Finding the strain along [100] under uniaxial stress that gives Hf6CN5 (C2/m) a chosen volume per atom

Which strain along [100] under uniaxial stress gives Hf6CN5 (C2/m) a volume per atom of 11.755 Å³, within 0.010 Å³? We find out by calculation with PBE in VASP. Only the settings -1.6, -0.8, 0, +0.8 and +1.6 % are open to us.

The first run, at -1.6 %, gives 11.696 Å³. At this point the value is too low. A known fact helps here: stretching a crystal usually gives it more volume. It points the search toward 0 %. The value for 0 % is 11.814 Å³.

Draw a straight line through the last two results. It meets the target near -0.80 %. We run the nearest setting, -0.8 %, and get 11.755 Å³. This falls within the tolerance. No further runs are needed.